## Which of the sheets that contain selenium has the wanted electron affinity?

We looked for a crystal among 8 sheets that contain selenium whose electron affinity is 4.113 eV, with a tolerance of 0.040 eV. Each candidate was calculated in turn with PBEsol in GPAW 26.7.0. For the crystal structures we relied on a previous relaxation done with r2SCAN+D3(BJ).

We start from the band gaps of the candidates, which were calculated before:

| candidate | form | band gap (eV) |
|---|---|---|
| MoTeSe | 4 layers | 0.5 |
| HfSeS | 3 layers | 0.5 |
| BiSbTeSe2 | single layer | 0.8 |
| MoSe2 | 3 layers | 1.0 |
| Hf3SeS5 | 2 layers | 1.0 |
| Pt2SnSe4S2 | single layer | 1.7 |
| WMoSe3S | 2 layers | 1.1 |
| ZrPtSn2Se8 | single layer | 0.3 |

Our choice was guided by earlier results for sheets that contain selenium, where those with a larger band gap mostly have a smaller electron affinity.

1. First we calculated HfSeS: 5.225 eV.
2. This is too high, so next we tried a crystal with a larger band gap: WMoSe3S, whose band gap is 1.1 eV. It gives 3.767 eV.
3. The result is too low. BiSbTeSe2, with a band gap of 0.8 eV, is a candidate with a smaller band gap, and it gives 4.618 eV.
4. Since this is too high, the next candidate should have a larger band gap. We chose MoSe2 (1.0 eV) and got 4.100 eV.

This crystal fits the target of 4.113 eV, and the search ends after four runs.